## Finding the biaxial strain in the (10-10) plane at which RbLaS2 (R-3m) reaches a given mean nearest-neighbour distance

The task is to find the biaxial strain in the (10-10) plane at which RbLaS2 (R-3m) has a mean nearest-neighbour distance of 3.0052 Å, within 0.0010 Å. For this, calculations are made with PBEsol in the unnamed plane-wave code. Runs are restricted to a fixed set of settings, namely -2.4, -1.2, 0, +1.2 and +2.4 %.

At +2.4 %, the first run gives 3.0088 Å. So far the result is too high. It is known that stretching a crystal usually moves its atoms apart. Accordingly, 0 % is tried next, and 3.0014 Å is obtained.

By a linear estimate through the last two points, about +1.2 % would be needed. The run is therefore made at +1.2 %, the nearest available setting, and gives 3.0051 Å. The result is close enough to the target, 3.0052 Å, and no further runs are needed. In total, three runs were made.